### Matching a wanted ionisation energy within a set of films that contain indium

The question is which of 9 films that contain indium has an ionisation energy of 4.93 eV, within 0.03 eV. We calculate the ionisation energy one candidate at a time, with PW91 in GPAW 26.7.0. The geometry of each crystal comes from an earlier relaxation with PBEsol. From earlier calculations we already know the band gap of every candidate. They are collected here.

| candidate | crystal structure | film | band gap (eV) |
|---|---|---|---|
| AlInP2(11-20) | P3m1 | 18.0 Å | 1.31 |
| AlIn5N6(10-10) | P31m | 15.6 Å | 0.58 |
| InAlSb2(110) | I-42d | 9.0 Å | 0.80 |
| GaInAsP(11-20) | P3m1 | 6.1 Å | 1.05 |
| In6Sb2AsP3(010) | Cm | 6.5 Å | 0.53 |
| InN(11-20) | wurtzite | 7.1 Å | 0.60 |
| Sc2AlIn2N5(100) | – | 9 Å, Al at the surface | 0.29 |
| Ga2InN3(100) | Cmc2_1 | 9.9 Å | 1.32 |
| In3AsP2(11-20) | P3m1 | 10.5 Å | 0.97 |

For films that contain indium, earlier results suggest that where the band gap is larger, the ionisation energy is mostly higher as well. That points us toward the next candidate. We start with Sc2AlIn2N5(100), which gives 4.65 eV. The result falls short of the target. Next comes In6Sb2AsP3(010), with a larger band gap of 0.53 eV, and it gives 4.93 eV. With this crystal the target of 4.93 eV is met, and the search ends after two runs.